This search looks for the shear strain ε_yz at which the energy above the undeformed crystal of KF (NiAs type) comes to 2.3 meV/atom, within 0.1 meV/atom, using PBE in the unnamed code. The available runs cover +1.11, +1.32, +1.51 and +2.69 % and no other settings.

Starting at +1.32 %, the calculation gives 0.6 meV/atom. The value so far is too low. Since the energy rises as the crystal is deformed further, the search moves to +1.51 %, which gives 0.7 meV/atom. Continuing in the same direction, we run at +2.69 %, which returns 2.2 meV/atom. The target of 2.3 meV/atom is met within the tolerance, so no further run is needed.

The runs described above appear below in the order in which they were carried out.

\begin{tabular}{lr}
\hline
strain (\%) & energy above the undeformed crystal (meV/atom) \\
\hline
1.32 & 0.6 \\
1.51 & 0.7 \\
2.69 & 2.2 \\
\hline
\end{tabular}